# Screening crystals of space group P-4m2 for a target band gap

Worked exercise: from a list of 12 crystals of space group P-4m2, identify one with a band gap of 4.469 eV, give or take 0.100 eV. The calculations use HSE06 in PySCF and are done one by one. Before these calculations were made, each structure was relaxed using PBEsol.

The table lists the candidates together with their mean atomic masses, which are already known.

| candidate | mean atomic mass (u) |
|---|---|
| Zn2TeS | 73 |
| Hg2TeSe | 152 |
| HfGeO4 | 53 |
| ScAlAs2 | 55 |
| SiSnC2 | 43 |
| SiSn3 | 96 |
| AlBN2 | 16 |
| Zn2TeSe | 84 |
| Hg2SeS | 128 |
| ZnCdSe2 | 84 |
| Ga3InSb4 | 101 |
| Cd2TeSe | 108 |

Among crystals of space group P-4m2, a higher mean atomic mass has mostly gone with a smaller band gap in earlier results, and this guides which candidate to try.

The search opens with Zn2TeS, which gives 1.717 eV.

The result is below the target. The next candidate should have a lower mean atomic mass, and AlBN2, at 16 u, gives 4.402 eV.

This crystal is therefore the one we wanted, found after two runs.